At which biaxial strain in the (001) plane does the in-plane stress of SrVO3 (cubic perovskite) reach -1.13 GPa, within 0.20 GPa? Calculations with PET-OMat-S in UPET answer this. Runs can only be done at -1, -0.5, +0.5 and +1 %.

The first run, at -1 %, gives -2.33 GPa.

So far the result is too low. It is known that more stretching needs more tensile stress. This points to -0.5 % as the next setting, which gives -1.18 GPa. That meets the target within the tolerance, so the search finishes with two runs.